IrTe2 (C2/m): setting the density by share of Te replaced by Se

Using VASP 6.6.1 with r2SCAN, runs for IrTe2 (C2/m) at different values of share of Te replaced by Se are made until the density comes within 0.010 g/cm³ of 10.174 g/cm³. We can run at 0, 16.7, 50, 83.3 and 100 %, with nothing in between.

The search starts at 0 %, which gives 10.207 g/cm³.

With the starting run at the edge of the range and its value too high, all remaining candidates lie on one side. Result for 50 %: 10.090 g/cm³.

The target should fall at about 14 %, going by a straight line through the last two runs. 16.7 % is the nearest available choice and gives 10.179 g/cm³.

This meets the tolerance. Search finished.

Below is the full list of runs, kept in the order in which they were done.

```
share replaced (%)  density (g/cm³)
0                            10.207
50                           10.090
16.7                         10.179
```